### Searching crystals that contain cadmium for a wanted band gap

We have 13 crystals that contain cadmium. We want one with a band gap of 1.12 eV, give or take 0.10 eV. Each candidate is calculated separately with TPSS in VASP 6.6.1. All structures had already been relaxed with PBEsol. The values here were calculated on those structures. For each candidate, the mean atomic mass is already known. Here it is:

```
candidate            mean atomic mass (u)
ZnCdW2O8 (P2)                          56
MgCd5Te3Se3 (P3m1)                    101
Zn3Cd2Te2Se3 (R3m)                     91
Ba2CdHgTe4 (Pmn2_1)                   137
MgZn2CdO4 (P1)                         41
Mg5Cd3S8 (P-4)                         45
Ba2CdHgSe4 (Pmn2_1)                   113
MgCd2S3 (P3m1)                         58
BeCdSeS (R3m)                          58
Ba2CdHgS4 (Pmn2_1)                     89
Ta2Cd2O7 (Fd-3m)                       64
YTlCdN2 (Pmm2)                         87
Ba2CdHgO4 (Pmn2_1)                     81
```

Earlier results for crystals that contain cadmium show a trend. Those with a higher mean atomic mass mostly have a smaller band gap. We use this to guide the choice.

The first candidate is ZnCdW2O8. Its band gap comes out at 2.92 eV. Too high. We move to Ba2CdHgSe4, whose mean atomic mass is higher at 113 u. That gives 1.13 eV. This meets 1.12 eV within the tolerance. So the search has found its crystal.